## Pressure required for a target lattice parameter a in InB3As2N2 (R3m)

The pressure that brings the lattice parameter a of InB3As2N2 (R3m) to 3.199 Å ± 0.005 Å is sought, using LDA in CP2K 2026.2. Only the following settings are available for runs: 0, 4, 8, 12 and 16 GPa.

Starting at 16 GPa gives 3.126 Å.

The value is too low. Since pressure usually shortens the lattice parameters, the next run uses 12 GPa, which gives 3.149 Å.

A straight line through the last two runs reaches the target near 3.3 GPa. The nearest available setting, 4 GPa, gives 3.201 Å.

That meets the target within the tolerance. The search stops here after three runs.